At which biaxial strain in the (110) plane does CoNiPd2 (P4/mmm) reach a density of states near the Fermi level of 1.64 states/eV per atom, within 0.01 states/eV per atom? Runs with LDA in FLEUR answer this. Structures were relaxed beforehand with PBE. The available settings are -1.5, 0, +1.5 and +3 %, and no others can be run.

At 0 % the result is 1.59 states/eV per atom. Too low, and the direction is not yet known. Second run at -1.5 %: 1.55 states/eV per atom.

Drawing a line through the last two results gives about +1.9 %. At +1.5 % the result is 1.64 states/eV per atom. Close enough to the target of 1.64 states/eV per atom. Search finished.